# Finding the strain along [100] under uniaxial stress that gives Sc2Au2Se3O3 (C2) a target transverse strain

For Sc2Au2Se3O3 (C2), we look for the strain along [100] under uniaxial stress that gives a transverse strain of 0.388 % within 0.050 %, using PET-OMAD-S+D3(BJ) calculations in UPET. We restrict the calculations to the settings -1, -0.5, +0.5 and +1 %, since the setup admits no others.

The first run, at -1 %, gives 0.478 %. So far the value is too high. We know that a crystal that is stretched in one direction usually shrinks across it. The next run therefore uses +0.5 % and returns -0.231 %. With the target bracketed by -1 % and +0.5 %, we test -0.5 % in between and find 0.236 %. The target of 0.388 % lies between the results for the neighbouring settings -1 % and -0.5 %, but neither result falls within the tolerance. The closest is -1 % with 0.478 %. A straight line between the two results reaches the target at about -0.81 %.